## Setting the minimum direct gap of InAgBr2 (P-3m1) by adjusting the biaxial strain in the (0001) plane

Here the goal is a minimum direct gap of 2.831 eV for InAgBr2 (P-3m1), within 0.010 eV, and the setting to vary is biaxial strain in the (0001) plane. All runs use B3LYP in VASP. For the structures themselves, a prior relaxation with PBE was used. Settings other than 0, +1.5, +3 and +4.5 % could not be run, so only those values are covered.

I began at 0 % and got 2.992 eV. With the first run at the end of the range already too high, the search could only move one way. Running +3 % gave 2.825 eV. That is within tolerance of the target, so the search stops here.